The biaxial strain in the (001) plane is varied until the volume per atom of GeO2 (rutile) comes to 9.64 Å³, within 0.01 Å³. The runs use PBE+D3(BJ)-ATM in the unnamed code. The available settings are -1, -0.5, 0, +0.5 and +1 %, and no others can be run.

Starting at 0 %, the calculation gives 9.60 Å³.

So far the result is too low. It is known that stretching a crystal usually gives it more volume. This points to +1 % as the next setting, which gives 9.74 Å³.

A straight line through the last two runs reaches the target at about +0.29 %. The nearest available setting is +0.5 %, which gives 9.67 Å³.

Both 0 % and +0.5 % fall outside the tolerance, although the target of 9.64 Å³ lies between their results. They are neighbours, so no setting remains between them. The nearest result is that of +0.5 %, 9.67 Å³. A straight line through the two results meets the target near +0.29 %.

The runs above are gathered in one table, in the order of calculation.

```
strain (%)  volume per atom (Å³)
0                           9.60
1                           9.74
0.5                         9.67
```